Question: which of 9 crystals that contain lithium has a maximum zone-centre phonon frequency without LO shift of 677 cm⁻¹, within 10 cm⁻¹? Maximum zone-centre phonon frequency without LO shift was calculated one candidate at a time with SevenNet-0 in SevenNet.

The table lists the mean nearest-neighbour distance for each candidate, from previous calculations.

| candidate | mean nearest-neighbour distance (Å) |
|---|---|
| LiScBi2O7 (C2) | 2.048 |
| LiZr2SbO6 (P4/mmm) | 2.223 |
| Li3OF (Pm-3m) | 1.988 |
| LiNbO3 (R3c) | 1.942 |
| Li4AuPd3Pb4 (C222) | 2.808 |
| Li2ScVO4 (P2/m) | 2.101 |
| NaLiSb2F12 (R-3m) | 1.950 |
| Li3TaO4 (I4/mmm) | 2.020 |
| Li2TaBiO6 (R3) | 2.003 |

Previous results for crystals that contain lithium say that a larger mean nearest-neighbour distance mostly means a lower maximum zone-centre phonon frequency without LO shift, at least within this group. The search relies on that.

The first run, for Li2ScVO4, gives 522 cm⁻¹. That is below target. Next is LiNbO3, with a smaller mean nearest-neighbour distance of 1.942 Å. Result: 837 cm⁻¹. From a straight-line estimate the target should lie at a mean nearest-neighbour distance of about 2.023 Å. Next is Li3TaO4 (2.020 Å), giving 675 cm⁻¹. That is close enough to 677 cm⁻¹ to be within the tolerance, so this crystal is the one sought.